## Tuning the density of states near the Fermi level of V3Ge (Pm-3n) through the shear strain between [110] and [001]

The aim of this part is to find the shear strain between [110] and [001] at which the density of states near the Fermi level of V3Ge (Pm-3n) reaches 0.80 states/eV per atom, to within 0.01 states/eV per atom, using HSE06 calculations in the unnamed code. Only the settings 0, +1.8, +3.6 and +5.4 % were available for the runs.

A first run was made at +1.8 % and gave 0.96 states/eV per atom.

Because the value is too high and the direction is not yet known, the next run was made at 0 %, and it gives 1.00 states/eV per atom.

Since the last change moved the value away from the target, I went to the other side instead, to +3.6 %, where the result is 0.88 states/eV per atom.

From a linear estimate based on the last two runs, the target should be reached at about +6.0 %. Running at the nearest available setting, +5.4 %, gives 0.80 states/eV per atom.

That is within the tolerance, so this run concluded the search.